We look among 14 point defects in crystals that contain tungsten for a change in volume per atom of −1.57 %, within 0.30 %. The change in volume per atom is computed for a single candidate at a time, using GFN1-xTB in tblite 0.8.0. For each candidate, the distance to the site's neighbours comes from earlier calculations. They are listed here.

\begin{tabular}{lrrr}
\hline
candidate & crystal structure & defect & mean distance to neighbours (Å) \\
\hline
NbW2MoS8 & P3m1 & Bi-doped, cell of 36 atoms & 2.64 \\
W4Se5S3 & Cm & As-doped, cell of 24 atoms & 2.55 \\
WMoSeS3 & P3m1 & 8.33\% Cl & 2.60 \\
W2Mo2Se7S & P3m1 & Bi-doped, cell of 36 atoms & 2.73 \\
W3MoSe3S5 & Cm & 10\% P & 2.46 \\
W2MoS6 & Cm & V-doped, cell of 36 atoms & 2.37 \\
WSeS & P3m1 & Bi-doped, cell of 36 atoms & 2.88 \\
WMo3Se4S4 & Cm & 16.7\% V & 2.42 \\
W3MoSe7S & P3m1 & Ta-doped, cell of 36 atoms & 2.54 \\
W4Se7S & P3m1 & As-doped, cell of 36 atoms & 2.53 \\
W & bcc & Hf-doped, cell of 32 atoms & 2.89 \\
W4SeS7 & P3m1 & Ta-doped, cell of 48 atoms & 2.44 \\
WSe2 & P6\_3/mmc & I-doped, cell of 24 atoms & 2.89 \\
WMo3S8 & Cm & 12.5\% Cl & 2.80 \\
\hline
\end{tabular}

The choice follows a trend seen in earlier results for point defects in crystals that contain tungsten. In these crystals, the change in volume per atom mostly rises with the distance to the site's neighbours. A larger distance to the site's neighbours usually means a larger change in volume per atom.

I-doped WSe2 comes first. It gives 2.63 %. The result is above the target. We turn to a crystal with a smaller distance to the site's neighbours: WMoSeS3 with 8.33% Cl, at 2.60 Å. Its result is 1.89 %. Too high. V-doped W2MoS6 has a smaller distance to the site's neighbours, namely 2.37 Å, so it comes next. It gives −1.52 %. This is the crystal the search was looking for.